The task is to find the pressure at which NbW2Mo (Pm) has a lattice parameter c of 5.3199 Å, within 0.0020 Å, using MACE-MPA-0 in MACE 0.3.16. Calculations are available only at 0, 2, 4 and 6 GPa.

The first result, at 0 GPa, is 5.3243 Å.

So far the result is too high, and pressure usually shortens the lattice parameters. The search therefore continues with 2 GPa, giving 5.3119 Å. The neighbouring settings 0 GPa and 2 GPa bracket the target of 5.3199 Å, but neither result lies within the tolerance. The closest is 0 GPa, with 5.3243 Å. A straight line between the two results reaches the target at about 0.7 GPa.